A search over pressure for the wanted lattice parameter c of InAlN2 (P3m1)

Which pressure brings the lattice parameter c of InAlN2 (P3m1) to 5.4541 Å? We accept anything within 0.0030 Å. To find out, we run PET-OMat-S in UPET 0.3.1. Nothing between the listed points is computed. The available settings are 0, 1.5, 3, 4.5 and 6 GPa.

At 0 GPa, the first run gives 5.4977 Å. The value came out too high. What we know is that pressure usually shortens the lattice parameters. So 1.5 GPa is the sensible next step. It gives 5.4822 Å.

From a straight line through the last two runs, the target sits at roughly 4.2 GPa. Running at 4.5 GPa, the closest option, gives 5.4534 Å. This meets the target 5.4541 Å within the tolerance. No more runs are needed.